We want to find the strain along [1-100] under uniaxial stress at which Co3RuSi8 (R-3m) has a volume per atom of 13.44 Å³, give or take 0.01 Å³. To find it, we run PBE calculations in the unnamed code. The available settings are limited to -1.2, 0, +1.2 and +2.4 %.

The first calculation is done at +2.4 %. It comes out at 13.47 Å³. Our current value is too high, and stretching a crystal usually gives it more volume. The search therefore moves to +1.2 %, which gives 13.43 Å³. This lies within the tolerance around the target of 13.44 Å³, and the search stops after two runs. To hit 13.44 Å³ exactly, interpolation between the runs suggests a setting of about +1.50 %.